### Finding the right pressure for a chosen lattice parameter c in ZnSn2Pb3S6 (P4mm)

The task is to find the pressure at which ZnSn2Pb3S6 (P4mm) has a lattice parameter c of 17.16 Å, within 0.01 Å, using PBEsol calculations in VASP. Runs are possible at 0, 0.5, 1 and 1.5 GPa, and at no other settings.

A first calculation is made at 0.5 GPa. It returns 17.08 Å. The result so far is too low, and physics points the way: pressure usually shortens the lattice parameters. Moving accordingly to 0 GPa gives 17.15 Å. That meets the target within the tolerance, so no further runs are needed.